At which biaxial strain in the (0001) plane does the band gap of LiTa2AgO6 (R3) come to 2.195 eV, within 0.005 eV? This is determined here by calculations with PBEsol, carried out in SIESTA. Structural relaxation was carried out in advance with PBE, and the values were calculated for those structures. Only the settings -3, -2, -1 and 0 % were available for the runs.

At 0 %, the first calculation gives a value of 2.270 eV.

The opening run sat at one end of the available settings, and the value it produced was too high. The remaining candidates all lie on one side, so -1 % comes next. Its result is 2.233 eV.

From the last two runs, a linear estimate puts the target at about -2.0 %. The closest setting available is -2 %, and there the result is 2.196 eV.

That value is close enough to the target of 2.195 eV, and no further runs are needed.